At which biaxial strain in the (11-20) plane does the minimum optical phonon frequency of CaMg2BiP (P3m1) come to 102.98 cm⁻¹, within 0.40 cm⁻¹? This was answered with MACE-MPA-0+D3(BJ) calculations in MACE. Runs were possible only at 0, +1.2, +2.4 and +3.6 %.

The first run, at +3.6 %, gave 94.60 cm⁻¹. The search opened at an extreme setting. The value there was under the target, so the next run moved inward to +2.4 %, which yielded 97.68 cm⁻¹.

The last two results, joined by a straight line, pointed to about +0.3 %. The nearest setting was 0 %, which gave 102.96 cm⁻¹. As this lay within the tolerance, the search stopped here, having used three runs.